**Work function across films that contain magnesium: looking for a match**

Using AM05 in SIESTA, I compute the work function of one candidate after another among 9 films that contain magnesium until one is at 1.8 eV to within 0.1 eV. Listing the mean nearest-neighbour distance of each candidate, taken from calculations done before:

```
candidate       crystal structure                     film  mean nearest-neighbour distance (Å)
CaMg(11-20)                  R-3m                   14.8 Å                                 3.37
Mg2PtSn(11-20)           P6_3/mmc                   11.5 Å                                 2.69
Mg3Zn5In2(100)                  –   8 Å, In at the surface                                 2.75
MgZn(100)                       –   8 Å, Mg at the surface                                 2.74
La2MgCd(110)                    –  11 Å, Mg at the surface                                 3.29
Mg3Zn5Cd2(100)                  –   8 Å, Cd at the surface                                 2.73
Mg3Zn5Al2(100)                  –   8 Å, Al at the surface                                 2.69
Li2Mg(0001)                     –  15 Å, Mg at the surface                                 3.05
MgZn3O4(010)                 Amm2                    3.9 Å                                 1.91
```

Among films that contain magnesium, a larger mean nearest-neighbour distance has mostly gone with a smaller work function in earlier results, so I let that guide the choice. Starting with La2MgCd(110), I get a work function of 2.2 eV. That is too high, so next is a crystal with a larger mean nearest-neighbour distance: CaMg(11-20), at 3.37 Å. It gives 1.8 eV. That matches 1.8 eV within tolerance, so I have my crystal.